The goal is the pressure at which K2GaBO4 (F-43m) has a band gap of 4.47 eV, to within 0.02 eV. Each run uses r2SCAN in the unnamed plane-wave code. The available settings are 0, 2.5, 5 and 7.5 GPa. No others can be computed.

The first run, at 0 GPa, gives 4.21 eV. The result is too low, and the first run sat at the edge of the range. So only one direction is left. Running 5 GPa gives 4.46 eV. Close enough to the target of 4.47 eV. The search ends after two runs.